The shear modulus of crystals that contain selenium: a targeted screening

The task is to find, among 11 crystals that contain selenium, a crystal with a shear modulus of 85.86 GPa to within 1.00 GPa. Each candidate is calculated in turn with PBE+D3(BJ) in VASP 6.6.1. Values of the volume per atom from earlier calculations are available for all candidates and appear in the table that follows.

| candidate | structure | volume per atom (Å³) |
|---|---|---|
| W3MoTe2Se6 | Pmm2 | 21.00 |
| InBiTeSe2 | R3m | 28.35 |
| ZrHfSe3S | P3m1 | 23.63 |
| ZrSnSe2S2 | P2/m | 23.91 |
| RuSe2 | Pnnm | 18.14 |
| TeSe11 | C2 | 24.99 |
| Sb2TeSeS | Pm | 27.30 |
| Al4SeS3 | P3m1 | 22.15 |
| GaInSe2 | P6_3mc | 26.91 |
| ZrHfSe2S2 | P3m1 | 22.97 |
| As2Te2Se | R-3m | 25.49 |

Since earlier results for crystals that contain selenium show a larger volume per atom mostly accompanying a lower shear modulus, the search among them relied on this tendency.

The first candidate is TeSe11, whose shear modulus comes out as 18.82 GPa. Since the result lies below the target, we turn to a crystal with a smaller volume per atom, namely RuSe2 (18.14 Å³), which yields 86.18 GPa. This is the crystal that was sought, and the search ends here.